This search covers 14 crystals of space group F-43m. The goal is a mean nearest-neighbour distance of 2.3288 Å, within 0.0400 Å. Each candidate is calculated in turn with PBE in SIESTA 5.4.2. For every candidate, the mean atomic mass is already available. The list follows.

| candidate | mean atomic mass (u) |
|---|---|
| MgAg4Sn | 95.75 |
| ReTeS | 115.29 |
| NaIO4 | 35.65 |
| Mg2InTl | 91.95 |
| BaGaCuH6 | 30.74 |
| AlCuAgRh | 75.33 |
| NiCuAuSn | 109.48 |
| Li2CuGe | 37.51 |
| CaTaVO6 | 40.88 |
| NiPdRh4S8 | 59.52 |
| LuYAgOs | 140.49 |
| AlNi2Ag | 63.06 |
| BaInCuH6 | 35.75 |
| Cu2PdSn | 88.06 |

Among crystals of space group F-43m, a higher mean atomic mass usually goes with a larger mean nearest-neighbour distance. The search uses this to pick the next candidate.

For ReTeS, the first candidate, the mean nearest-neighbour distance is 2.5215 Å. This lies above the target. Next is MgAg4Sn, whose mean atomic mass is lower, at 95.75 u. Its result is 2.9375 Å. This goes against the rule of thumb. MgAg4Sn moved the result away from the target. Factors other than the mean atomic mass play a part. To come down, we choose CaTaVO6, whose mean atomic mass is lower, at 40.88 u. Its result is 1.9788 Å. From a straight line through the last two results, the mean atomic mass should be about 60.91 u. NiPdRh4S8, with 59.52 u, is the nearest one left. It gives 2.3106 Å. The result is within the tolerance of the target. This crystal is the answer, found after four runs.